The task is to find the biaxial strain in the (0001) plane that brings the density of MoSi2 (P6_222) to 5.98 g/cm³, within 0.01 g/cm³. Each run is a PET-OMat-S calculation in UPET 0.3.1. Runs are available only at 0, +1, +2 and +3 %.

At 0 %, the first run yields 6.22 g/cm³. So far the value is too high. We know that stretching a crystal usually lowers its density. The search therefore moves to +2 %. The result is 6.06 g/cm³. A straight line through the last two runs reaches the target at about +3.0 %. The nearest available setting is +3 %. It gives 5.98 g/cm³. That result is close enough to the target of 5.98 g/cm³. The search stops here.